# Which biaxial strain in the (0001) plane yields the wanted band gap in MoN2 (P-6m2)

At what biaxial strain in the (0001) plane does the band gap of MoN2 (P-6m2) reach 0.941 eV, within 0.010 eV? Calculations with TASK in GPAW 26.7.0 answer this. The structures were relaxed beforehand with r2SCAN. The choice of setting is limited to 0, +0.75, +1.5 and +2.25 %.

The first setting tried is 0 %. It yields 1.104 eV. The result is too high, and the first run sat at the edge of the range. So only one direction is left. Running +1.5 % gives 0.941 eV. The target is 0.941 eV, and this result lies within the tolerance. We stop here.